## Finding the biaxial strain in the (0001) plane that gives CdCl2 (R-3m) a chosen volume per atom

The volume per atom of CdCl2 (R-3m) is to be brought to 25.40 Å³, within 0.05 Å³, by choosing the biaxial strain in the (0001) plane. PBE+D4 calculations in CP2K are used. The possible settings are 0, +1.5, +3 and +4.5 %. Values between them were not calculated.

At 0 %, the first result is 25.06 Å³. The last result was too low. In general, stretching a crystal usually gives it more volume. This led to +3 % as the next setting, with a result of 25.76 Å³. The last two runs define a straight line. It meets the target at about +1.5 %. The next run is at +1.5 %, the nearest setting. The result is 25.42 Å³. This is within the tolerance, and the search ended.

The following table summarizes the runs. Their order is the order in which they were made.

\begin{tabular}{lr}
\hline
strain (\%) & volume per atom (Å³) \\
\hline
0 & 25.06 \\
3 & 25.76 \\
1.5 & 25.42 \\
\hline
\end{tabular}